Adjusting the lattice parameter c of ZrS2 (P2_1/c) by varying the share of S replaced by Se

The question here is which share of S replaced by Se gives ZrS2 (P2_1/c) a lattice parameter c of 6.43 Å, to within 0.01 Å. Calculations with r2SCAN+D3(BJ), run in the unnamed plane-wave code, are used to answer it. Calculations are available only at the following settings: 0, 37.5, 62.5, 75 and 100 %.

Starting at 75 %, the result is 6.46 Å. The value is too high so far. To learn how it responds, the next run is at 37.5 %, giving 6.43 Å. The result lies close enough to the target of 6.43 Å, and the search stops after two runs.